### Selecting from crystals that contain germanium by minimum direct gap

One candidate at a time, the minimum direct gap is calculated with PBEsol in GPAW until one of 12 crystals that contain germanium gives 2.27 eV within 0.10 eV. Candidates and their formation energy from prior calculations:

| candidate | formation energy (eV/atom) |
|---|---|
| GeSnO4 (C2) | -1.4673 |
| Ge3Sn3N8 (R3) | 0.1120 |
| Mg2GeS2O2 (Cm) | -1.5455 |
| ZnGeO2 (Cmc2_1) | -1.2266 |
| La3GeN3O2 (Fmm2) | -1.8741 |
| Cd4SiGeO8 (P3m1) | -1.5526 |
| SiGeO4 (P-6m2) | -2.1059 |
| SiGe (Pmma) | 0.0164 |
| HfGeO4 (P4/nbm) | -2.6304 |
| SiGe3O8 (Cmmm) | -1.9888 |
| WGeO5 (I4mm) | -1.7507 |
| Si9Ge (I-4) | 0.0046 |

Guide for the search: in crystals that contain germanium, earlier results pair a higher formation energy mostly with a smaller minimum direct gap.

1. First candidate: La3GeN3O2, with a minimum direct gap of 2.06 eV.
2. Being below the target, this result points to a crystal with a lower formation energy. SiGe3O8, whose formation energy is -1.9888 eV/atom, gives 2.21 eV.

That matches the target within tolerance. The search ends with this crystal.